### Locating a prescribed change in volume per atom within point defects in crystals that contain selenium

The aim is to find, among 12 point defects in crystals that contain selenium, one with a change in volume per atom of 1.614 %, within 0.100 %. Candidates are calculated one after the other with r2SCAN+D3(BJ) in VASP.

From earlier calculations, the distance to the site's neighbours is known for each candidate. The values are:

| candidate | crystal structure | defect | mean distance to neighbours (Å) |
|---|---|---|---|
| TiSeS | P-3m1 | Cl-doped, cell of 24 atoms | 2.55 |
| GaIn3Se4 | P3m1 | Zn-doped, cell of 32 atoms | 2.52 |
| Sb4Te5Se | R3m | P-doped, cell of 40 atoms | 2.67 |
| NbMoSe3S | P3m1 | P-doped, cell of 24 atoms | 2.43 |
| TiSe2 | CdI2 type | Mg-doped, cell of 27 atoms | 2.65 |
| ZrHfTe2Se2 | P-3m1 | In-doped, cell of 24 atoms | 2.94 |
| Mo2Se3S | P3m1 | N-doped, cell of 24 atoms | 2.00 |
| Ga2SeS | R3m | Cl-doped, cell of 32 atoms | 2.64 |
| HfSnSe3S | P3m1 | Te-doped, cell of 24 atoms | 2.87 |
| Ta2Se | P4/nmm | Te-doped, cell of 24 atoms | 2.89 |
| Zr2Sn2SeS7 | P3m1 | In-doped, cell of 36 atoms | 2.62 |
| Zr2Pt3Se7S3 | P3m1 | 4.76% As | 2.48 |

For point defects in crystals that contain selenium, earlier results link a larger distance to the site's neighbours to a larger change in volume per atom in most cases. Candidates are chosen with this in mind.

The first candidate is N-doped Mo2Se3S. Its change in volume per atom comes out as -1.230 %. The value is too low. The candidate P-doped NbMoSe3S has a larger distance to the site's neighbours, 2.43 Å, and its result is 0.425 %. A straight line through the last two results puts the target at a distance to the site's neighbours of about 2.74 Å. Of the remaining candidates, P-doped Sb4Te5Se comes nearest (2.67 Å) and gives -1.731 %. The result for P-doped Sb4Te5Se runs against the expected trend. The distance to the site's neighbours does not fully determine the outcome. Further candidates follow. Since the value is below the target, the search moves to a larger distance to the site's neighbours. In-doped ZrHfTe2Se2, at 2.94 Å, yields 1.613 %. This crystal is the one sought, and the search stops after four runs.